Calculations with VASP at the r2SCAN level are employed to determine the strain along [0001] under uniaxial stress at which the volume per atom of ZrNi6Si6 (P6/mmm) equals 12.147 Å³ within 0.006 Å³. Only the settings -0.75, 0, +0.75 and +1.5 % are accessible to the calculations, which restricts the comparison to these points.

The first run, at 0 %, gives 12.102 Å³. The result so far was too low, and since stretching a crystal usually gives it more volume, the next run used +0.75 %, which gave 12.144 Å³. This value is within the tolerance of the target, so no further runs were needed, and the search was complete after two runs.